## A search over crystals that contain selenium for a target density

The search runs over 12 crystals that contain selenium. The target density is 6.4 g/cm³, within 0.1 g/cm³. One candidate at a time gets a PBE+D3(BJ) calculation in VASP.

For each candidate, the mean atomic mass is already known. Here it is:

```
candidate            mean atomic mass (u)
Hf2Mo2Te3Se5 (P3m1)                110.54
ZrHfTeSeS2 (P3m1)                   90.07
Ta4Se7O (P3m1)                     107.72
GeBiSbSe4 (R3m)                    102.75
Hf4Se3S5 (Cm)                       92.60
ScSbSe3 (Pnma)                      80.73
GaCuSb2Se5 (P3m1)                   85.74
HfSn3Se3S5 (Pm)                     77.65
Bi2Sb2TeSe2S3 (Pm)                 104.32
Ta3WSeS7 (P3m1)                     85.84
NbSnSe4 (P2/m)                      87.92
WMo3Te2Se6 (Pm)                    100.06
```

Among crystals that contain selenium, earlier results link the two properties. A higher mean atomic mass mostly comes with a higher density. That guides the next choice.

We start with Hf2Mo2Te3Se5. The result is 7.9 g/cm³.

Above target. We go to Hf4Se3S5, with its lower mean atomic mass of 92.60 u, and get 6.8 g/cm³.

The last two results define a straight line. That line reaches the target near a mean atomic mass of 86.08 u. So we take Ta3WSeS7, at 85.84 u, and get 7.6 g/cm³.

The rule of thumb fails for Ta3WSeS7. Its result is further from the target. The mean atomic mass is only part of the picture. To lower the result, we select HfSn3Se3S5, with a lower mean atomic mass of 77.65 u. Its value is 5.5 g/cm³.

A linear estimate from the last two points says the mean atomic mass should be about 81.16 u. The closest remaining candidate is ScSbSe3, with 80.73 u. Its result is 5.8 g/cm³.

Too low. We move to GaCuSb2Se5, whose mean atomic mass is higher at 85.74 u. That gives 6.4 g/cm³.

This meets 6.4 g/cm³ within the tolerance. So the search has found its crystal.